The aim is to find the biaxial strain in the (001) plane at which the volume per atom of TaWMo (Fmm2) reaches 16.179 Å³, within 0.050 Å³. This is determined by calculations with MACE-MPA-0 in MACE. The set of admissible settings is restricted to -3, -1.5, 0, +1.5 and +3 %.

The first run, at 0 %, gives 16.647 Å³.

With the value too high, the relation that stretching a crystal usually gives it more volume determines the side on which to continue. The run at -1.5 % returns 16.422 Å³.

The straight line through the two latest results crosses the target at about -3.1 %. Accordingly, the next run is made at -3 %, the closest available setting. It gives 16.211 Å³.

This result is within the tolerance, and the search ends after three runs.